Goal: find, among 12 films with (0001) faces, a crystal whose surface energy is 0.82 J/m² give or take 0.09 J/m². Method: EAM, code: LAMMPS, one crystal per run. Earlier calculations give the mean nearest-neighbour distance for each candidate, as listed below.

```
candidate       crystal structure    film  mean nearest-neighbour distance (Å)
Cu(0001)                      hcp   6.3 Å                                2.523
Ag2Au7(0001)                P-31m  14.2 Å                                2.818
WMo2(0001)              CdI2 type   5.4 Å                                2.651
Ni(0001)                      hcp   8.2 Å                                2.478
Ag(0001)                      hcp  16.4 Å                                2.860
Co3W(0001)               P6_3/mmc   8.2 Å                                2.468
Cu9Au2Pt(0001)              P-3m1  19.2 Å                                2.589
Ag3Au(0001)              P6_3/mmc  11.8 Å                                2.827
Pb(0001)                      hcp   8.7 Å                                3.440
TiW4(0001)                   R-3m   4.6 Å                                2.646
Co(0001)                      hcp  14.1 Å                                2.475
TaW3(0001)                   R-3m   4.6 Å                                2.643
```

Among films with (0001) faces, a larger mean nearest-neighbour distance mostly goes with a lower surface energy, according to earlier results. This tells us where to look first. We start with Cu9Au2Pt(0001), which gives 1.33 J/m². To bring the value down we choose a larger mean nearest-neighbour distance: WMo2(0001) has 2.651 Å and gives 2.88 J/m². The value for WMo2(0001) moved the wrong way, which shows that the mean nearest-neighbour distance is not the whole story. We keep going. To bring the value down we choose a larger mean nearest-neighbour distance: Pb(0001) has 3.440 Å and gives 0.35 J/m². The result is below the target. We move to a smaller mean nearest-neighbour distance and pick Ag(0001) (2.860 Å), which gives 0.85 J/m². That is within the tolerance, so this is the crystal we were looking for.